Candidate selection for a required bulk modulus among crystals of three elements

We require a crystal, from 11 crystals of three elements, whose bulk modulus is 72.0 GPa (tolerance 3.0 GPa). Each candidate is calculated in turn with SIESTA at the vdW-DF-C09 level.

The mean nearest-neighbour distance of each candidate is known from earlier calculations and is listed below.

```
candidate                  mean nearest-neighbour distance (Å)
Sr3SiO (Pm-3m)                                           2.702
MoSnS4 (P-6m2)                                           2.518
MgCd2Cl6 (P-31m)                                         2.555
Zn2SeS (R3m)                                             2.344
LuGaO3 (cubic perovskite)                                2.052
LiGaGe (half-Heusler)                                    2.603
CdAg2S2 (P-3m1)                                          2.647
In2SeS (P-6m2)                                           2.610
Cs2HgTe (Heusler)                                        3.747
SrInSn (P6_3/mmc)                                        3.069
CaSn3Se4 (Pm-3m)                                         3.004
```

The selection draws on earlier results for crystals of three elements, in which a larger mean nearest-neighbour distance has mostly been accompanied by a lower bulk modulus. We began with Cs2HgTe, which gives 21.3 GPa. The value falls short of the target. We therefore moved to SrInSn, whose mean nearest-neighbour distance is smaller at 3.069 Å, and obtained 37.3 GPa. This is below the target, so a crystal with a smaller mean nearest-neighbour distance was chosen next: Sr3SiO, whose mean nearest-neighbour distance is 2.702 Å. It gives 54.9 GPa. The straight line through the two latest results meets the target at a mean nearest-neighbour distance of about 2.345 Å. Among the remaining crystals Zn2SeS, with 2.344 Å, is closest, and its result is 72.0 GPa. This is the crystal sought, and the search ends after four runs.